Which of 11 films with (10-10) faces has an ionisation energy within 0.08 eV of 5.11 eV? Candidates are calculated one by one with PBEsol in GPAW.

Earlier calculations give the band gap for every candidate, as shown in the following table.

| candidate | crystal structure | film | band gap (eV) |
|---|---|---|---|
| AlN(10-10) | wurtzite | 13.5 Å | 2.724 |
| Si5S2O8(10-10) | – | 7 Å, S at the surface | 1.386 |
| AlIn5N6(10-10) | P31m | 5.2 Å | 0.333 |
| MgZn5O6(10-10) | P31m | 9.7 Å | 1.553 |
| Ba3BrCl5(10-10) | – | 14 Å, Br at the surface | 4.370 |
| AlSb(10-10) | wurtzite | 7.5 Å | 1.099 |
| Cd3Hg3TeSe2S3(10-10) | P31m | 6.4 Å | 1.506 |
| GaF3(10-10) | R-3c | 7.2 Å | 3.574 |
| MgO(10-10) | wurtzite | 8.6 Å | 2.884 |
| Ge(10-10) | P6_3/mmc | 13.8 Å, H-capped | 0.425 |
| InP(10-10) | wurtzite | 10.8 Å | 1.029 |

In earlier results for films with (10-10) faces, the band gap and the ionisation energy mostly rise together: a larger band gap comes with a higher ionisation energy. This is used to select candidates.

1. The search starts with MgO(10-10), which gives 5.50 eV.
2. Since the value is above the target, a crystal with a smaller band gap is chosen next. This is AlN(10-10) (2.724 eV), which gives 5.73 eV.
3. The result for AlN(10-10) moved away from the target, against the rule of thumb, so band gap alone does not decide the outcome. The search continues. To bring the value down, MgZn5O6(10-10) is calculated next, with a smaller band gap of 1.553 eV. It yields 6.29 eV.
4. For MgZn5O6(10-10), the result departs from the rule of thumb and moves away from the target. Factors besides band gap play a role here. The search proceeds. To bring the value down, Ge(10-10) is calculated next, with a smaller band gap of 0.425 eV. It yields 4.16 eV.
5. On a linear estimate, the target corresponds to a band gap of about 0.928 eV. Among the candidates not yet tried, InP(10-10) is closest with 1.029 eV. Its result is 5.15 eV.

With this result the target of 5.11 eV is met, and the search stops after five runs.